Our candidates are 14 crystals of three elements. The goal is a density of 6.08 g/cm³, within 0.10 g/cm³. Each calculation uses PBE+D3(BJ) in GPAW and covers one crystal. For each candidate we already know the mean atomic mass. The table lists it.

```
candidate  structure  mean atomic mass (u)
ZrTiSe4         P2/m                  75.8
VSbTe4         P-6m2                 113.9
CrGeTe3          R-3                 101.5
Zn2PBr          P3m1                  60.4
Ga4Te3S         P3m1                  86.7
WSeS          P6_3mc                  98.3
HfSnTe4        P-3m1                 134.6
NbAlTe4         P2/m                 105.0
Cd2PI            R3m                  95.7
CdHgS2        Pmn2_1                  94.3
Ti2CO2         I-4m2                  27.9
ZrMo2O8        P-3m1                  37.4
Ga3Te2Se          Cm                  90.6
Ga2TeSe        P-6m2                  86.5
```

Earlier results give us a rule of thumb for crystals of three elements. When the mean atomic mass is higher, the density is mostly higher too. This guides which candidate we try. We begin with WSeS and get 8.81 g/cm³. Too high. The next candidate should have a lower mean atomic mass. We choose ZrMo2O8, whose mean atomic mass is 37.4 u, and get 3.87 g/cm³. From the last two results, a straight line points to a mean atomic mass of roughly 64.6 u. We take Zn2PBr, with 60.4 u, as the closest. It gives 4.29 g/cm³. That is too low. So next we pick a crystal with a higher mean atomic mass: CdHgS2, at 94.3 u. It gives 6.14 g/cm³. The search is over after four runs: this crystal is the one we were looking for.